## Thickness of a film with (001) faces as a control parameter for the electron affinity of HfO2 (P2_1/c)

The question addressed here is the thickness of a film with (001) faces needed for the electron affinity of HfO2 (P2_1/c) to reach 3.10 eV within 0.02 eV. It is answered by r2SCAN+D3(BJ) calculations run in the unnamed code. Calculations are available only at 5.2, 7.9, 10.5 and 13.1 Å.

The first run, at 7.9 Å, gives 2.78 eV. This is too low, and a single run does not show which direction raises it, so a second run is made at 5.2 Å. It gives 2.64 eV.

The direction was wrong, so the setting is changed to 10.5 Å on the other side. There the value is 2.80 eV. The direction was right, but the step fell short, so the search proceeds to 13.1 Å. The result is 3.10 eV. The value falls within the tolerance, which ends the search after four runs.